Which of 12 crystals of three elements has an estimated Vickers hardness of 21.7 GPa, within 0.3 GPa? The estimated Vickers hardness is calculated for one candidate at a time. The calculations use r2SCAN+D3(BJ)-ATM in the unnamed code.

Each candidate's bulk modulus comes from an earlier calculation. The table gathers these values.

```
candidate         bulk modulus (GPa)
Ge3Sn3N8 (R-3m)               213.60
AlIn2N3 (Cm)                  163.15
Al2SbAs (P3m1)                 65.46
In2SbP (P-4m2)                 55.91
In4SbAs3 (P-43m)               54.77
Ga2SbAs (P3m1)                 62.28
Al3AsP2 (P3m1)                 87.47
In3AsP2 (Imm2)                 66.73
In4SbN3 (P-43m)                98.94
GaIn2N3 (Cm)                  158.14
Al3AsP2 (Imm2)                 87.59
Al3Sb2As (P3m1)                62.26
```

Among crystals of three elements, a higher bulk modulus mostly goes with a higher estimated Vickers hardness. Earlier results show this. We use it to pick the next candidate.

1. Ga2SbAs is calculated first. The result is 5.8 GPa.
2. The value is too low. The next crystal, Ge3Sn3N8, has a higher bulk modulus: 213.60 GPa. It gives 21.6 GPa.

That is close enough to 21.7 GPa. So this crystal is the answer. It took two runs.